Finding the biaxial strain in the (11-20) plane that sets the mean nearest-neighbour distance of Si3N4 (P6_3/m)

Goal: the biaxial strain in the (11-20) plane where Si3N4 (P6_3/m)'s mean nearest-neighbour distance comes to 1.7436 Å, within 0.0008 Å. Calculations are done with MACE-MPA-0 in MACE 0.3.16. The choice of setting is limited to 0, +0.75, +1.5 and +2.25 %.

At 0 %, the first run gives 1.7422 Å.

The value so far is too low. We know that stretching a crystal usually moves its atoms apart. So the next setting is +1.5 %. It gives 1.7492 Å.

One result at 0 % and one at +1.5 % lie on either side of the target. So we run at +0.75 %. The result is 1.7461 Å.

The target 1.7436 Å lies between the results for 0 % and +0.75 %. Neither result is within the tolerance. The closest is 0 %, with 1.7422 Å. A straight line between the two results reaches the target at about +0.27 %.